Matching a wanted substitution energy among point defects in crystals that contain silicon

We have 12 point defects in crystals that contain silicon and want one with a substitution energy of 0.449 eV, allowing 0.040 eV. Calculations with r2SCAN in the unnamed plane-wave code are made for one candidate at a time.

The change in volume per atom of each candidate is known from earlier calculations and is listed below.

| candidate | crystal structure | defect | change in volume (%) |
|---|---|---|---|
| Y5Si3 | P6_3/mcm | Ga-doped, cell of 32 atoms | 0.56 |
| LaSi2 | I4_1/amd | Sr-doped, cell of 30 atoms | 0.43 |
| Si5Ge6Sn | P3m1 | Bi-doped, cell of 48 atoms | 0.68 |
| BeAg2SiS4 | I-4 | Ge-doped, cell of 40 atoms | 0.68 |
| CoSi | CsCl type | In-doped, cell of 32 atoms | 4.34 |
| TaW3Si8 | I4/mmm | As-doped, cell of 24 atoms | 0.79 |
| Si4Ge3SnC2 | Cm | Sb-doped, cell of 30 atoms | 1.81 |
| WSiGe | Pmmn | As-doped, cell of 24 atoms | 0.34 |
| Zr3Co2Ni2Si5 | Pmm2 | Fe-doped, cell of 24 atoms | 0.11 |
| Co2Si | Pnma | Fe-doped, cell of 24 atoms | 0.63 |
| Si4Ge5Sn | I-4m2 | Al-doped, cell of 30 atoms | 0.71 |
| LaIrSi3 | I4mm | Pt-doped, cell of 25 atoms | 0.25 |

Among point defects in crystals that contain silicon, a larger change in volume per atom has mostly gone together with a higher substitution energy in earlier results, and this guides our choice. The search opens with Ge-doped BeAg2SiS4. Its substitution energy is 1.043 eV. The result is above the target. We therefore try Pt-doped LaIrSi3, with a smaller change in volume per atom of 0.25 %, and obtain 0.037 eV. By a straight-line estimate, we want a change in volume per atom of about 0.43 %. The remaining candidate closest to this is Sr-doped LaSi2, at 0.43 %, and it gives 0.838 eV. The value lies above the target. Moving to a smaller change in volume per atom, we calculate As-doped WSiGe, whose change in volume per atom is 0.34 %, and get 0.434 eV. This is the crystal we were looking for, and the search ends here after four runs.